**Picking one of the crystals of space group I4/mmm that contain chlorine by its density**

The task: among 11 crystals of space group I4/mmm that contain chlorine, find one whose density is 6.178 g/cm³, within 0.070 g/cm³. We run PET-OMat-S in UPET 0.3.1 for one crystal at a time. For each candidate we already know the mean atomic mass. The table lists it.

```
candidate   mean atomic mass (u)
Mg3H2Cl4                    24.1
K3Mn2Cl7                    39.6
Sc2MnS4Cl2                  38.2
K2AgCl3                     48.7
Ba2CuI2Cl4                  81.5
Ag3AuCl4                    82.8
Sr2CuI2Cl4                  70.5
Cs3RbCl4                    78.2
Ca2CuI2Cl4                  59.9
Rb5H4Cl                     46.7
K3Fe2Cl7                    39.8
```

Among crystals of space group I4/mmm that contain chlorine, a higher mean atomic mass mostly goes with a higher density, according to earlier results. That helps us pick the next candidate. First candidate: Cs3RbCl4. Its density is 3.602 g/cm³. This is too low, so we go to a crystal with a higher mean atomic mass. That is Ag3AuCl4, with 82.8 u. Its result is 6.184 g/cm³. It meets the target within the tolerance. We have found our crystal.